**Uniaxial stress of BP (zinc blende) as a function of strain along [110] under uniaxial stress**

Using PBEsol in the unnamed plane-wave code, runs at several settings of the strain along [110] under uniaxial stress are made until the uniaxial stress of BP (zinc blende) lies within 0.800 GPa of 4.230 GPa. Calculations are available only at -2, -1, +1 and +2 %.

A first calculation at -1 % gives -3.930 GPa.

Given that more stretching needs more tensile stress and that the present value is too low, the next run uses +1 %. Its result is 3.718 GPa. With this result inside the tolerance, the search is complete after two runs.